We wanted to find the strain along [0001] under uniaxial stress at which the band gap of YGe2SbTe5 (P3m1) came to 0.779 eV, within 0.006 eV, and answered this with HSE06@PBE calculations in GPAW 26.7.0. The calculations started from structures that had been relaxed with rev-vdW-DF2. Calculations were limited to the settings 0, +0.8, +1.6 and +2.4 %.

Starting at 0 %, we found 0.751 eV. With the first run at the end of the available range and its result too low, every remaining candidate lay on one side. We took +0.8 % next and obtained 0.780 eV. The run at +0.8 % gave 0.780 eV, which was within the tolerance, so the search ended there. Interpolating between the runs, exactly 0.779 eV would have been reached at about +0.772 %.